**A search among crystals of space group Pm-3n for a prescribed formation energy**

Among 11 crystals of space group Pm-3n, we seek one with a formation energy of −0.1849 eV/atom to within 0.0100 eV/atom, calculating the formation energy with MS2 in VASP 6.6.1 for one candidate at a time. The volume per atom of each candidate, known from earlier calculations, is listed below.

<table>
<tr><th>candidate</th><th>volume per atom (Å³)</th></tr>
<tr><td>Ta3Sn</td><td>18.212</td></tr>
<tr><td>Nb3Ga</td><td>17.225</td></tr>
<tr><td>Ta3Rh</td><td>16.683</td></tr>
<tr><td>Ta3Pt</td><td>16.872</td></tr>
<tr><td>Nb3Sn</td><td>18.317</td></tr>
<tr><td>V3Ga</td><td>13.334</td></tr>
<tr><td>Ta3Ir</td><td>16.677</td></tr>
<tr><td>Ta3Pd</td><td>16.916</td></tr>
<tr><td>Ta3Sb</td><td>17.935</td></tr>
<tr><td>Ta3Ga</td><td>16.866</td></tr>
<tr><td>Nb3In</td><td>18.431</td></tr>
</table>

Earlier results for crystals of space group Pm-3n indicate that those with a larger volume per atom mostly also have a higher formation energy, and this trend guides the choice of candidates.

1. The first candidate, Nb3Ga, gives a formation energy of −0.2223 eV/atom.
2. The result is below the target, so Ta3Sb, with a larger volume per atom of 17.935 Å³, is calculated next and gives −0.1903 eV/atom.

As this matches the target within the tolerance, the crystal sought has been found and the search terminates.